Among 9 crystals with the rock-salt structure that contain selenium, the aim was to find one with a lattice parameter a of 6.2609 Å, within 0.0300 Å. Each candidate was calculated separately with rSCAN in VASP. The table below gives the mean atomic mass of every candidate, which was known before the search.

| candidate | mean atomic mass (u) |
|---|---|
| CaSe | 60 |
| SnSe | 99 |
| PbSe | 143 |
| BiSe | 144 |
| YSe | 84 |
| BaSe | 108 |
| ZnSe | 72 |
| MgSe | 52 |
| ScSe | 62 |

Earlier results for crystals with the rock-salt structure that contain selenium showed that those with a higher mean atomic mass mostly had a larger lattice parameter a, and this was used to guide the choice of candidates.

1. For the first candidate, BaSe, the lattice parameter a was 6.6415 Å.
2. To bring the value down, a candidate with a lower mean atomic mass was needed. The choice was ZnSe, at 72 u, and its result was 5.3156 Å.
3. From a straight line through the last two results, the target corresponded to a mean atomic mass of about 98 u. Among the candidates left, SnSe was nearest at 99 u. Its result was 6.0133 Å.

The search was stopped because no untried candidate had a mean atomic mass between 99 u and 108 u, which was the range where the results and the search rule placed the wanted crystal. The nearest value found was 6.0133 Å, for SnSe.